Searching crystals that contain phosphorus for a wanted estimated Vickers hardness

Which crystal should we pick? The candidates are 10 crystals that contain phosphorus. The goal is an estimated Vickers hardness of 3.2 GPa, within 0.3 GPa. We compute the estimated Vickers hardness of each candidate separately, with MACE-MPA-0 in MACE.

Earlier calculations give the mean nearest-neighbour distance of each candidate. They are listed below.

```
candidate     structure  mean nearest-neighbour distance (Å)
AlGaBP3            P3m1                                 2.18
AlIn2P3            P3m1                                 2.48
AlIn4AsP4          Imm2                                 2.54
Al4InAs2P3         Imm2                                 2.42
Al3BP2N2          P-4m2                                 1.97
B4SbAsP2             Cm                                 2.03
Ga6As3P2N          P3m1                                 2.32
Al2In2SbAs2P         Pm                                 2.50
GaIn3Sb2P2         Amm2                                 2.60
B3AsP2               Cm                                 1.99
```

For crystals that contain phosphorus, past results show a trend. When the mean nearest-neighbour distance is larger, the estimated Vickers hardness is mostly lower. We let this guide the search.

The first candidate is Al2In2SbAs2P. Its estimated Vickers hardness comes out at 4.0 GPa. Too high, so the next pick has a larger mean nearest-neighbour distance. That is AlIn4AsP4, at 2.54 Å, and it comes out at 4.5 GPa. Against expectation, AlIn4AsP4 moved us away from the target. The mean nearest-neighbour distance does not settle everything. We continue the search. Since the value exceeds the target, the next candidate should have a larger mean nearest-neighbour distance. This is GaIn3Sb2P2, at 2.60 Å, which yields 3.2 GPa. So this is the crystal that matches the target of 3.2 GPa. The search ends.